Question: what share of Te replaced by Se gives ZnCd3Te4 (P-43m) a formation energy of -0.636 eV/atom, within 0.009 eV/atom? The runs below use PBE as implemented in Quantum ESPRESSO. Available settings: 0, 25, 50, 75 and 100 %. Calculations at other settings are not possible.

Starting at 0 %, I get -0.446 eV/atom. My first run used the setting at one end of the range, and its result came out too high. That leaves only settings on one side, so I ran 25 % next, which gives -0.482 eV/atom. The value moved the right way but stopped short, so I try 50 %, further along. It gives -0.523 eV/atom.

The last step went the right way but not far enough, so I go on to 75 %. It gives -0.573 eV/atom. Since the last step helped but did not suffice, I go further, to 100 %, and obtain -0.631 eV/atom. This meets the target within the tolerance, which ends the search after five runs.